Target: a density of 5.62 g/cm³ ± 0.04 g/cm³ for TiN (rock salt). Parameter varied: share of Ti replaced by V. Method: LDA, Quantum ESPRESSO. Calculations can be carried out at the following settings only: 0, 50, 75 and 100 %.

The first run is made at 100 % and gives 6.52 g/cm³. The first run used an end setting of the range and its result was too high, so only settings on one side remain. The next is 75 %, which gives 6.29 g/cm³. A straight line through the last two runs reaches the target at about 2 %. The nearest available setting is 0 %, which gives 5.65 g/cm³. This is within the tolerance, and the search ends.